This entry records a search among 12 elemental crystals for a longitudinal speed of sound of 3.620 km/s, within 0.100 km/s. I run PET-MAD-S 1.6 in UPET for one candidate at a time. Earlier calculations give the following mean nearest-neighbour distance for the candidates:

```json
[
  {"candidate": "Y (fcc)", "mean nearest-neighbour distance (Å)": 3.61},
  {"candidate": "Sb (Pm-3m)", "mean nearest-neighbour distance (Å)": 3.08},
  {"candidate": "Li (hcp)", "mean nearest-neighbour distance (Å)": 3.09},
  {"candidate": "C (diamond)", "mean nearest-neighbour distance (Å)": 1.54},
  {"candidate": "Fe (fcc)", "mean nearest-neighbour distance (Å)": 2.40},
  {"candidate": "Ru (fcc)", "mean nearest-neighbour distance (Å)": 2.68},
  {"candidate": "Ti (P6/mmm)", "mean nearest-neighbour distance (Å)": 2.71},
  {"candidate": "Al (hcp)", "mean nearest-neighbour distance (Å)": 2.82},
  {"candidate": "Al (fcc)", "mean nearest-neighbour distance (Å)": 2.82},
  {"candidate": "Al (I4/mmm)", "mean nearest-neighbour distance (Å)": 2.82},
  {"candidate": "Mo (bcc)", "mean nearest-neighbour distance (Å)": 2.74},
  {"candidate": "Cr (bcc)", "mean nearest-neighbour distance (Å)": 2.46}
]
```

Earlier results for elemental crystals show that those with a larger mean nearest-neighbour distance mostly have a lower longitudinal speed of sound. I use this to guide the choice. The first run, on Al (fcc), gives 6.669 km/s. To bring the value down I go to a larger mean nearest-neighbour distance: Li at 3.09 Å gives 6.198 km/s. The result is too high. Next is Y, whose mean nearest-neighbour distance is larger at 3.61 Å, and it gives 3.639 km/s. The result is close enough to 3.620 km/s, which makes this the crystal I was after.